The aim is to find the share of Si replaced by Ge at which the density of SiO2 (P4_12_12) reaches 3.08 g/cm³, to within 0.08 g/cm³. The density is calculated with PBEsol in the unnamed code. Calculations are available only at the following settings: 0, 25, 50, 75 and 100 %.

A first calculation at 100 % gives 3.89 g/cm³. The first run was made at a setting at one end of the range, and its value was too high, so only settings on one side remain. The next run therefore uses 75 %, which gives 3.51 g/cm³. Drawing a straight line through the last two results gives about 47 % for the target. The run is made at 50 %, the nearest available setting, and yields 3.13 g/cm³. This is within the tolerance, and the search ends after three runs.